For Al3GaIn2N6 (P31m), the share of Al replaced by Sc is sought that yields a lattice parameter a of 6.07 Å, with a tolerance of 0.02 Å. Answers are obtained from PBE calculations carried out with VASP 6.6.1. The available runs are restricted to settings of 0, 33.3, 66.7 and 100 %.

The first run, at 33.3 %, gives 5.82 Å. The first value is below the target, and a single point cannot show the trend. A run at 66.7 % therefore follows, giving 5.96 Å. A linear estimate based on the last two runs places the target near 93 %. The closest available setting is 100 %, which yields 6.08 Å. This meets the target: at 100 %, the value is 6.08 Å, after three runs in total.